Among 8 crystals of four elements, we seek one whose band gap is 1.39 eV within 0.10 eV, calculating candidates one by one with PBE in GPAW. The search can draw on the mean atomic mass, which is known for every candidate:

| candidate | mean atomic mass (u) |
|---|---|
| Sr2LaNbO6 (P4/mmm) | 50 |
| Sc2GaInS6 (Cm) | 47 |
| SiGeSN2 (Cm) | 32 |
| HfTaCo4Si4 (Cmmm) | 71 |
| Y2TaNbO8 (P1) | 48 |
| TaPb2SbO6 (Amm2) | 81 |
| Cu2AuPdSn4 (Pmm2) | 113 |
| Ga3Pt3BC (Amm2) | 102 |

The choice is guided by earlier results for crystals of four elements: in these, a higher mean atomic mass mostly comes with a smaller band gap.

The first candidate is Cu2AuPdSn4, with a band gap of 0.00 eV. This is too low, so a crystal with a lower mean atomic mass is next: TaPb2SbO6, with 81 u. It gives 1.43 eV. After two runs, TaPb2SbO6 gives 1.43 eV and meets the target.